Among 13 crystals that contain lanthanum, one is sought whose shear modulus is 34.59 GPa within 2.00 GPa. Calculations with MACE-MPA-0 in MACE 0.3.16 are run on one candidate after another.

Earlier calculations give the formation energy for each candidate:

```
candidate    structure  formation energy (eV/atom)
LiLaZrTiO6        P2/m                       -3.17
LaInPt           P-62m                       -1.00
LaTaTe4         Cmc2_1                       -0.70
LaSeO             Cmce                       -2.72
La2Tl2Sb2O        Imm2                       -1.20
La3InC           Pm-3m                       -0.37
LaLu3Y2O9           Cm                       -3.68
LaNd3S4          Pm-3m                       -2.07
LaGa3       Cu3Au type                       -0.50
LaNbS4            C2/c                       -1.35
La3Au3As4        I-43d                       -0.93
Ba3LaPb2          Immm                       -0.44
La2TlCdAg4      P4/mmm                       -0.29
```

Earlier results for crystals that contain lanthanum show that those with a higher formation energy mostly have a lower shear modulus. We use this to choose the next candidate.

1. First up is Ba3LaPb2, with a shear modulus of 11.52 GPa.
2. The last result sits below the target. Next comes LaNbS4, with its lower formation energy of -1.35 eV/atom, and it gives 21.60 GPa.
3. Drawing a straight line through the last two results, the target should lie near a formation energy of -2.52 eV/atom. The closest remaining candidate is LaSeO (-2.72 eV/atom), which gave 34.78 GPa.

That matches 34.59 GPa within the tolerance, so this is our crystal.